Which of 11 crystals that contain lanthanum has a maximum zone-centre phonon frequency without LO shift of 782.80 cm⁻¹, within 30.00 cm⁻¹? The maximum zone-centre phonon frequency without LO shift is calculated with PBEsol in VASP for one candidate at a time.

Earlier calculations provide the mean nearest-neighbour distance for all candidates. These values are collected below.

```
candidate           mean nearest-neighbour distance (Å)
Ba2LaTaO6 (R-3)                                    2.18
K2LaAgCl6 (Fm-3m)                                  2.88
LaGe3 (Cu3Au type)                                 3.10
LaLuO3 (P-3m1)                                     2.29
LaPtSb (P-6m2)                                     2.86
LaLuO3 (P6_3/mmc)                                  2.21
LaPd (Cmcm)                                        3.00
LaTeCl (P4/nmm)                                    3.07
LaHg3 (Cu3Au type)                                 3.31
LiLaHfTiO6 (F-43m)                                 2.11
LaZn3 (Cu3Au type)                                 3.10
```

Within crystals that contain lanthanum, earlier results link a larger mean nearest-neighbour distance to a smaller value of maximum zone-centre phonon frequency without LO shift in most cases. The candidates are chosen accordingly.

The search starts with LaTeCl, whose maximum zone-centre phonon frequency without LO shift comes out as 235.96 cm⁻¹.

This result is too low, so the next candidate has a smaller mean nearest-neighbour distance: LaLuO3 (P6_3/mmc), with 2.21 Å. It gives 585.15 cm⁻¹.

Because the result is too low, LiLaHfTiO6 is calculated next. Its mean nearest-neighbour distance of 2.11 Å is smaller, and it yields 896.54 cm⁻¹.

A linear estimate from the last two results puts the target near a mean nearest-neighbour distance of 2.15 Å. The nearest remaining candidate is Ba2LaTaO6 (2.18 Å), which yields 775.45 cm⁻¹.

With this result the search for a crystal matching 782.80 cm⁻¹ is complete.